The task is to find the biaxial strain in the (100) plane at which GaInS3 (C2/m) has an in-plane stress of -1.1 GPa, to within 0.1 GPa. The in-plane stress is calculated with PBE in VASP. Keep in mind that the crystal can be computed at -2, -1, +1 and +2 % only.

A first run is made at +2 %, and it gives 1.4 GPa. The value so far is too high. Since more stretching needs more tensile stress, the next setting to try is +1 %, which gives 0.7 GPa. From a straight line through the two latest points, the target should be near -1.6 %. At -2 %, the nearest possible setting, we get -1.1 GPa. This meets the target of -1.1 GPa within the tolerance, and the search ends.